**Reaching a chosen width of the top valence band in HfS2 (CdI2 type) by adjusting the uniaxial strain along z**

Using the unnamed code at the PBE+D3(BJ) level, we search for the uniaxial strain along z that brings the width of the top valence band of HfS2 (CdI2 type) to 2.13 eV within 0.01 eV. Runs are available at -3, -2.5, -2, -1.5, -1, -0.5, 0, +1.5, +2 and +3 % and at no intermediate values.

We start at 0 % and obtain 2.10 eV. This is too low, and one run does not indicate the direction, so a second run at +1.5 % follows. It gives 2.01 eV. The linear estimate from the last two runs is about -0.50 %. At -0.5 %, nearest to it, the result is 2.13 eV. The result agrees with the target of 2.13 eV within the tolerance, and the search is complete.

In order of execution, the calculations discussed above are as follows.

| strain (%) | top valence band width (eV) |
|---|---|
| 0 | 2.10 |
| 1.5 | 2.01 |
| -0.5 | 2.13 |